Searching crystals that contain chlorine for a set effective electron mass

Among 8 crystals that contain chlorine, the aim was an effective electron mass of 0.314 mₑ to within 0.010 mₑ. Each candidate was calculated in turn with WC in GPAW. Earlier calculations had given the minimum direct gap for every candidate, as listed below.

| candidate | minimum direct gap (eV) |
|---|---|
| Mg4PCl5 (P-62m) | 2.77 |
| CaCl2 (rutile) | 5.27 |
| PbCl2 (rutile) | 2.99 |
| SrClF (P4/nmm) | 5.75 |
| Sc3C2Cl (P-3m1) | 0.39 |
| MgCl2 (rutile) | 4.57 |
| K2SnCl6 (Fm-3m) | 2.40 |
| CdCl2 (rutile) | 2.46 |

Among crystals that contain chlorine, earlier results had shown that the effective electron mass was mostly larger where the minimum direct gap was larger. We used this to pick candidates. The first candidate was Mg4PCl5, with an effective electron mass of 0.325 mₑ. To bring the value down, we picked K2SnCl6, with a smaller minimum direct gap of 2.40 eV, and obtained 0.462 mₑ. The step to K2SnCl6 led away from the target, against expectation, so the minimum direct gap did not tell the whole story. The search continued. Since the result was too high, we chose Sc3C2Cl, with a smaller minimum direct gap of 0.39 eV. It gave 0.314 mₑ. It met the target of 0.314 mₑ, so no further crystals were examined.